I wanted to know at which strain along [110] under uniaxial stress the uniaxial stress of Sc2AlGaN4 (I-4) reaches −4.48 GPa, within 0.40 GPa. I answered this with calculations using MACE-MPA-0 in MACE. The answer has to come from runs at -3, -1.5, +1.5 and +3 %, as I cannot run at any other setting.

At +1.5 %, the first run gives 1.66 GPa. So far the value is too high. Since more stretching needs more tensile stress, I moved to −3 %, which gives −4.34 GPa. With this result the search is finished, after two runs in total.